**Identification of a crystal with the required longitudinal speed of sound among crystals of two elements**

Among 10 crystals of two elements, one with a longitudinal speed of sound of 6.034 km/s within 0.070 km/s is searched for. Each candidate is calculated in turn with PBEsol using SIESTA 5.4.2. The mean atomic mass, already known for each candidate, is listed below.

```json
[
  {"candidate": "SiSn (zinc blende)", "mean atomic mass (u)": 73.40},
  {"candidate": "ZnAu3 (R-3m)", "mean atomic mass (u)": 164.07},
  {"candidate": "TaMo (Cmmm)", "mean atomic mass (u)": 138.45},
  {"candidate": "NbMo (Cmmm)", "mean atomic mass (u)": 94.43},
  {"candidate": "CoGe (CsCl type)", "mean atomic mass (u)": 65.78},
  {"candidate": "GaP (R-3m)", "mean atomic mass (u)": 50.35},
  {"candidate": "MgAg (CsCl type)", "mean atomic mass (u)": 66.09},
  {"candidate": "Al2Cu (I4/mmm)", "mean atomic mass (u)": 39.17},
  {"candidate": "CO2 (P4_12_12)", "mean atomic mass (u)": 14.67},
  {"candidate": "Si3Sn (P-4m2)", "mean atomic mass (u)": 50.74}
]
```

Earlier results for crystals of two elements show that those with a higher mean atomic mass mostly have a lower longitudinal speed of sound. This is used to guide the choice of candidates.

A longitudinal speed of sound of 9.962 km/s is obtained for CO2, the first candidate. Since the value is too high, NbMo is calculated next for its higher mean atomic mass of 94.43 u. The result is 6.048 km/s. With two runs made in total, this crystal is identified as the one sought.